# A crystal with a chosen shear modulus among crystals that contain yttrium

Finding which of the 14 crystals that contain yttrium has a shear modulus of 75.1 GPa, within 3.0 GPa, meant calculating the candidates one after the other, which I did with MACE-MPA-0 in MACE 0.3.16. Earlier calculations give the volume per atom for every candidate, and I have collected these in the following table.

| candidate | structure | volume per atom (Å³) |
|---|---|---|
| YNbCd2O6 | Cc | 15.36 |
| YAl3O6 | C2/m | 11.65 |
| Y4BiAsO4 | C2/m | 19.54 |
| Lu5YAl2N2 | I4/mmm | 20.30 |
| YSc4N5 | R-3m | 12.19 |
| YTaNi2Sn2 | R3m | 19.62 |
| LiYSO | P3m1 | 18.12 |
| Y2Re4Si2BC | C2/m | 16.00 |
| KYTi2O6 | P4/mmm | 11.84 |
| Y2InPb5 | I4/mmm | 28.52 |
| YMnBi2 | I4/mmm | 25.86 |
| La2YScO6 | P2_1/c | 14.51 |
| LaYSb2 | R-3m | 32.54 |
| YMn6GeSn5 | P-6m2 | 17.85 |

Earlier results for crystals that contain yttrium show that those with a larger volume per atom mostly have a lower shear modulus, and I used this to guide the choice. The first candidate was YNbCd2O6, with a shear modulus of 11.8 GPa. The value fell short, so I went on to YAl3O6, whose volume per atom of 11.65 Å³ is smaller. It came out at 76.0 GPa. This time the result was 76.0 GPa for YAl3O6, close enough to 75.1 GPa, and two runs had been enough.